**Which of the crystals that contain nitrogen reaches a target band gap**

Candidates from a set of 10 crystals that contain nitrogen are calculated one at a time with LDA in SIESTA, until one shows a band gap of 4.038 eV within 0.100 eV. Before these calculations, the crystal structures are relaxed with PBEsol. For every candidate, the mean atomic mass is already known and appears in the following table.

\begin{tabular}{lrr}
\hline
candidate & structure & mean atomic mass (u) \\
\hline
ScGa5N6 & R3 & 40 \\
TaNbCN & R3m & 75 \\
HfCrN2 & P-6m2 & 65 \\
AlGa2N3 & C2/c & 35 \\
ScInC3N6 & R3c & 25 \\
Sc3Zr2N3O4 & Immm & 35 \\
Sc3In5N8 & P-4 & 51 \\
TiMoN2 & Pmm2 & 43 \\
Si3N4 & P6\_3/m & 20 \\
ZrWN2 & P-6m2 & 76 \\
\hline
\end{tabular}

Earlier results for crystals that contain nitrogen show that those with a higher mean atomic mass mostly have a smaller band gap, and this trend guides the choice among the candidates. A first calculation for Sc3In5N8 gives 1.550 eV. The value falls short of the target, and we choose Si3N4, whose mean atomic mass is lower at 20 u. It gives 3.992 eV. This crystal is the one sought, and the search ends.